At what thickness of a film with (010) faces does the mean nearest-neighbour distance of Ga2InN3 (Imm2) reach 1.9634 Å, to within 0.0020 Å? We answer this with calculations using PBE in VASP 6.6.1. We are restricted to the settings 5, 10, 15 and 20 Å, since runs are possible at these and at no others.

A first calculation at 20 Å yields 1.9816 Å. The opening run, at an extreme setting, gave too high a value. That leaves settings on a single side. Next is 15 Å, with a result of 1.9760 Å. We moved in the right direction but fell short, and the next run is therefore at 10 Å. It yields 1.9628 Å. This meets the target of 1.9634 Å within the tolerance, and the search ends after three runs.

For reference, the following table gathers every run made in this exercise, in the order performed.

| thickness (Å) | mean nearest-neighbour distance (Å) |
|---|---|
| 20 | 1.9816 |
| 15 | 1.9760 |
| 10 | 1.9628 |